The goal is a minimum direct gap of 3.330 eV, within 0.300 eV, found among 11 crystals that contain beryllium. The minimum direct gap of each candidate is calculated in turn with r2SCAN in VASP 6.6.1. For guidance, here is the known mean atomic mass of each candidate.

| candidate | structure | mean atomic mass (u) |
|---|---|---|
| BeF2 | P3_121 | 15.67 |
| MgBeHg2Te4 | P3m1 | 118.11 |
| Zn2BeHg3Se6 | Cm | 101.28 |
| Be7HgTe8 | Pm | 80.28 |
| MgZn2BeTe4 | P3m1 | 84.31 |
| Mg3Be2Se4S | I-4m2 | 43.89 |
| KBe2BO3F2 | R-3c | 17.10 |
| CaBe2P2 | P-3m1 | 24.01 |
| CsBe4P3 | P4/mmm | 32.74 |
| Zn2BeSeS2 | Imm2 | 47.14 |
| BeO | zinc blende | 12.51 |

The choice is guided by earlier results for crystals that contain beryllium. There, crystals with a higher mean atomic mass mostly had a smaller minimum direct gap.

The first candidate is MgBeHg2Te4. Its minimum direct gap comes out at 0.573 eV. The value falls short, so we pick MgZn2BeTe4, with a lower mean atomic mass of 84.31 u. Its result is 2.222 eV. The result is too low. We move to Zn2BeSeS2, whose mean atomic mass is lower at 47.14 u, and get 3.194 eV. Found it after three runs. The search ends.